The transverse speed of sound of crystals of space group P-6m2: looking for a match

Which of 13 crystals of space group P-6m2 has a transverse speed of sound of 1.8 km/s, within 0.1 km/s? The transverse speed of sound is calculated with PBEsol in the unnamed plane-wave code, one candidate at a time. Previous calculations have established the mean nearest-neighbour distance of all the candidates, which are summarised in the table below.

| candidate | mean nearest-neighbour distance (Å) |
|---|---|
| NbMo2CN2 | 2.178 |
| Ni3Cu3Sn2 | 2.560 |
| Cu3Ag3Sn2 | 2.769 |
| Nb5MoN6 | 2.180 |
| BaSrO2 | 2.609 |
| Nb3MoN4 | 2.175 |
| TaW2N3 | 2.188 |
| Zr2Ta2VN5 | 2.191 |
| WP2 | 2.254 |
| TiTaAg2 | 2.816 |
| WMo2C3 | 2.183 |
| Sc5GaN6 | 2.108 |
| HfNb2VN4 | 2.154 |

Previous results for crystals of space group P-6m2 reveal that the mean nearest-neighbour distance and the transverse speed of sound tend to move in opposite directions, those with a larger mean nearest-neighbour distance mostly having a lower transverse speed of sound. This helps to narrow the search.

Beginning with Zr2Ta2VN5, the transverse speed of sound is found to be 4.3 km/s. With the value above the target, Cu3Ag3Sn2 is chosen for its larger mean nearest-neighbour distance of 2.769 Å. Its result is 1.9 km/s. This crystal fulfils the requirement, and no further candidates need to be examined.